### Search among films with (110) faces for a target ionisation energy

Task: find which of 12 films with (110) faces has an ionisation energy of 5.04 eV, within 0.20 eV. The ionisation energy is calculated for one candidate at a time with PBE0@PBE in GPAW. Prior to these calculations, all structures had been relaxed with PBEsol. Starting point: band gap per candidate, from earlier calculations.

| candidate | crystal structure | film | band gap (eV) |
|---|---|---|---|
| SiGe(110) | zinc blende | 5.9 Å, H-capped | 2.8 |
| SiGeO4(110) | C222_1 | 15.0 Å | 6.9 |
| ZnSe2(110) | Pa-3 | 6.6 Å | 2.4 |
| Ga5B2N7(110) | – | 11 Å, B at the surface | 3.3 |
| In2Ge2O7(110) | C2/m | 5.2 Å | 4.1 |
| ZnCdTe2(110) | I-42d | 4.5 Å | 3.6 |
| ZrHfO4(110) | I4_1/a | 3.6 Å | 6.3 |
| BaS(110) | rock salt | 13.7 Å | 3.5 |
| Pb3TeSe2(110) | I4/mmm | 9.3 Å | 1.7 |
| In2PN(110) | – | 8 Å, N at the surface | 0.8 |
| RbBr(110) | rock salt | 14.5 Å | 5.7 |
| ZnGeP2(110) | I-42d | 3.8 Å | 2.7 |

In earlier results for films with (110) faces, band gaps and ionisation energies mostly moved in the same direction: a larger band gap, a higher ionisation energy. This trend guides the selection here.

Starting with SiGe(110), the calculated ionisation energy is 5.40 eV. The value exceeds the target. Next is ZnSe2(110), which has a smaller band gap (2.4 eV). Result: 6.00 eV. ZnSe2(110) deviates from the expected trend: its value moved away from the target. Band gap alone does not determine the outcome. Continuing. Since the result is above target, Pb3TeSe2(110) is chosen for its smaller band gap of 1.7 eV. It gives 4.95 eV. The value agrees with 5.04 eV within tolerance, which identifies this crystal as the one being searched for.